### Identification of a crystal with a given density among crystals that contain gold

For 12 crystals that contain gold, the density is not yet known. The crystal that reaches 14.68 g/cm³, within 0.40 g/cm³, is located by calculating the candidates successively with LDA in GPAW 26.7.0.

Known in advance for all candidates is the mean atomic mass, as listed here:

| candidate | structure | mean atomic mass (u) |
|---|---|---|
| TiAu4 | I4/m | 167.1 |
| Nb7Au | Im-3m | 105.9 |
| Ga3In2AuAs6 | P3m1 | 90.4 |
| CuAu2 | I4/mcm | 152.5 |
| Au3N | ReO3 type | 151.2 |
| Cd2Au | I4/mcm | 140.6 |
| Nb3Au | Pm-3n | 118.9 |
| ScAuSi | half-Heusler | 90.0 |
| AuPt | P4/mmm | 196.0 |
| Li2AgAu | Heusler | 79.7 |
| YInAg3Au | R3m | 120.7 |
| MnAu | CsCl type | 126.0 |

The choice follows a trend seen in earlier results for crystals that contain gold, in which a higher mean atomic mass mostly goes with a higher density. The first candidate is ScAuSi, for which the density comes out as 8.01 g/cm³. As the result falls short of the target, the next candidate should have a higher mean atomic mass. Au3N, with 151.2 u, gives 13.25 g/cm³. A straight line through the preceding two results points to a mean atomic mass of about 167.9 u. The candidate nearest this value is TiAu4 (167.1 u), for which 16.99 g/cm³ is obtained. Drawing a straight line through the last two points, one expects the target at a mean atomic mass of roughly 157.3 u. CuAu2, with 152.5 u, lies nearest to this and yields 16.68 g/cm³. The search is concluded with a negative result. According to the results so far and the rule applied, the mean atomic mass of the sought crystal ought to lie in the interval from 151.2 u to 152.5 u. Every untried candidate lies outside it. The closest value recorded is 13.25 g/cm³, for Au3N.